## Screening crystals of space group I-4 that contain sulfur for a target bulk modulus

Out of 10 crystals of space group I-4 that contain sulfur, the goal is one with a bulk modulus of 37.74 GPa, within 3.00 GPa. Candidates are calculated one after another with PET-OMat-S+D3(BJ) in UPET. For each candidate, the volume per atom is known from earlier work. The table lists them.

| candidate | volume per atom (Å³) |
|---|---|
| Cd4TeSeS2 | 28.225 |
| ScZnCdCuS4 | 21.250 |
| YPS4 | 22.283 |
| Ga4SeC2S | 16.374 |
| LiAgB2S4 | 15.056 |
| LiGeBS4 | 18.504 |
| ZnAgPS4 | 21.459 |
| Al4SeC2S | 15.687 |
| In4SeC2S | 21.365 |
| InPS4 | 23.587 |

Looking at earlier results for crystals of space group I-4 that contain sulfur, the ones with a larger volume per atom mostly show a lower bulk modulus, so the volume per atom serves as a guide in the choice.

The first candidate is LiGeBS4, and its bulk modulus comes out at 46.10 GPa. Too high. A larger volume per atom should help, so In4SeC2S is next, with a volume per atom of 21.365 Å³, and it gives 76.51 GPa. That goes against the rule of thumb: In4SeC2S is further from the target, so the volume per atom alone doesn't decide it. We are above the target, so I chose InPS4, which has a larger volume per atom (23.587 Å³). The calculation gives 22.84 GPa. A straight line through the last two results puts the target at a volume per atom of about 22.970 Å³. Of the remaining candidates, YPS4 comes nearest (22.283 Å³), and it gives 29.31 GPa. That is too low, so the next candidate should have a smaller volume per atom: ZnAgPS4, with 21.459 Å³. It gives 39.35 GPa. So this crystal is the one, found after five runs.